A screen of crystals of space group P3m1 that contain sulfur for a chosen minimum optical phonon frequency

Which of 10 crystals of space group P3m1 that contain sulfur has a minimum optical phonon frequency of 66 cm⁻¹, within 2 cm⁻¹? We calculate the minimum optical phonon frequency with LDA in SIESTA 5.4.2, one candidate at a time.

Each candidate's mean nearest-neighbour distance has been calculated before. The values are listed below.

```
candidate	mean nearest-neighbour distance (Å)
Hg4TeSe2S	2.62
LiInS2	2.38
In2SeS	2.58
Zn4TeSe2S	2.41
Al4Se3S	2.41
Ga4Te2SeS	2.48
Ga2CS	2.05
In4Te2SeS	2.70
Cd4TeSe2S	2.59
ZnCdHgS3	2.39
```

For crystals of space group P3m1 that contain sulfur, a larger mean nearest-neighbour distance mostly means a lower minimum optical phonon frequency. We use this to choose the next candidate.

We calculate In4Te2SeS first. It gives 22 cm⁻¹. Too low. We move to a smaller mean nearest-neighbour distance and pick Zn4TeSe2S, whose mean nearest-neighbour distance is 2.41 Å. This gives 35 cm⁻¹. This is too low. So the next crystal should have a smaller mean nearest-neighbour distance. We take Ga2CS, with mean nearest-neighbour distance 2.05 Å. It gives 101 cm⁻¹. The result is above the target. Next: a crystal with a larger mean nearest-neighbour distance, namely LiInS2 (2.38 Å). Result: 59 cm⁻¹. Result: no match. By the search rule and the data so far, the mean nearest-neighbour distance should lie between 2.05 Å and 2.38 Å. The remaining candidates all fall outside this range. Closest result: LiInS2, with 59 cm⁻¹.